The task is to find, among 10 crystals of three elements, one with a degree of spin polarisation near the Fermi level of 34.0 % within 3.0 %. Candidates are calculated one after another using LDA in Quantum ESPRESSO. Each crystal structure was first relaxed with rev-vdW-DF2, and the calculations were then performed on the relaxed structures. The following table gives the known mean atomic mass for each candidate.

| candidate | structure | mean atomic mass (u) |
|---|---|---|
| NbFeSe4 | P-6m2 | 77.44 |
| VMoTe4 | P-6m2 | 109.55 |
| V2Ge2Te5 | P-3m1 | 98.35 |
| ReSnS4 | P3m1 | 72.19 |
| LiFeH4 | Cmmm | 11.14 |
| FeAgH4 | Cmmm | 27.96 |
| TaFeTe4 | P2/m | 124.53 |
| Cr2SbTe2 | P6_3/mmc | 96.19 |
| ZrTiCl6 | P-31m | 43.97 |
| CoH2O2 | P-3m1 | 18.59 |

Among crystals of three elements, a higher mean atomic mass has mostly gone with a lower degree of spin polarisation near the Fermi level in earlier results. This helps us decide which candidate to try. The first candidate is CoH2O2, whose degree of spin polarisation near the Fermi level comes out at 100.0 %. The value lies above the target, and the next choice is therefore Cr2SbTe2, with a higher mean atomic mass of 96.19 u. Its result is 51.7 %. The result is above the target, so we move to a crystal with a higher mean atomic mass. We choose TaFeTe4 (124.53 u), which gives 33.8 %. The target of 34.0 % is met within the tolerance, so this is the crystal we wanted.